Goal: a volume per atom of 9.190 Å³ (within 0.010 Å³) for HfTi2V3N6 (C2/m), to be reached by adjusting the strain along [001] under uniaxial stress. All runs used PBEsol in VASP. Settings available for the runs: -2, -1, 0, +1 and +2 %. Nothing in between could be run.

Run 1 was made at 0 % and gave 9.255 Å³. The value so far was too high. Since stretching a crystal usually gives it more volume, the next run used -2 %, on the side this pointed to, and gave 9.138 Å³. Fitting a straight line to the last two runs gave about -1.1 %. The closest setting on hand, -1 %, was run next and gave 9.196 Å³. That met the target within the tolerance. The search was closed after three runs.